Finding a target longitudinal speed of sound among crystals of space group Pm-3m

Sought is a crystal among 9 crystals of space group Pm-3m whose longitudinal speed of sound is 4.04 km/s (within 0.10 km/s). Candidates are calculated one after the other with PET-OMat-S, using UPET 0.3.1.

Already available for all candidates is the mean atomic mass, as listed below.

| candidate | mean atomic mass (u) |
|---|---|
| MnIr3N | 129.12 |
| Ca4Te3Se | 77.76 |
| Y3TlC | 96.62 |
| Ca3SeC | 42.24 |
| CdPb3Se4 | 131.24 |
| YB6 | 21.97 |
| Mg3PCl3 | 30.03 |
| Fe3GeC | 50.44 |
| La3CoBr3 | 102.20 |

Among crystals of space group Pm-3m, a higher mean atomic mass has mostly been found together with a lower longitudinal speed of sound in earlier results. The choice of the next candidate was guided by this.

CdPb3Se4 is calculated first, and its longitudinal speed of sound comes out as 3.25 km/s.

The value lies below the target, and a candidate with a lower mean atomic mass is taken: La3CoBr3 (102.20 u), which gives 3.76 km/s.

Following a straight line through the last two results, a mean atomic mass of about 86.26 u should fit. Ca4Te3Se, with 77.76 u, is the nearest remaining and gives 4.11 km/s.

Since the result lies within the tolerance of the target, the search among the crystals is ended here, after three runs.